The biaxial strain in the (001) plane is varied until the minimum direct gap of GaAlP2 (P-4m2) lies within 0.008 eV of 1.469 eV. The minimum direct gap is obtained with PBE in VASP. Only the settings 0, +0.5, +1 and +1.5 % are available for calculation.

The first run, at 0 %, gives 1.625 eV. At the starting setting, which lies at one end of the range, the value came out too high. All remaining candidates lie on one side of this setting. Of these, +1 % was run next. Its result is 1.520 eV.

A linear estimate from the last two runs places the target near +1.49 %. The run at +1.5 %, the nearest available setting, gives 1.468 eV. This result matches the target of 1.469 eV within the tolerance. The search ends here, after three runs.